Calculations with SevenNet-0+D3(BJ) in SevenNet 0.13.0 search 10 crystals that contain sodium for a volume per atom of 15.15 Å³, within 0.60 Å³, one candidate at a time.

The following table gives the known mean atomic mass of all candidates.

| candidate | structure | mean atomic mass (u) |
|---|---|---|
| Na2Si2O5 | Ccc2 | 20 |
| CsNaH2O2 | Pm | 32 |
| KNa4AgSb2 | R-3m | 60 |
| NaRhO2 | R-3m | 39 |
| NaYbS2 | R-3m | 65 |
| NaTaS3 | R3c | 60 |
| NaSr3BiO6 | R-3c | 54 |
| KNa4AuSb2 | R-3m | 71 |
| Na2TaNbO6 | Pmm2 | 42 |
| NaPF4 | Cmcm | 22 |

Earlier results indicate that, within crystals that contain sodium, the volume per atom is mostly larger where the mean atomic mass is higher. This trend guides the selection. We begin with Na2Si2O5 and obtain 13.79 Å³. The value lies below the target, and NaPF4, with a higher mean atomic mass of 22 u, comes next. The calculation yields 15.30 Å³. This matches the target of 15.15 Å³, and the search stops after two runs.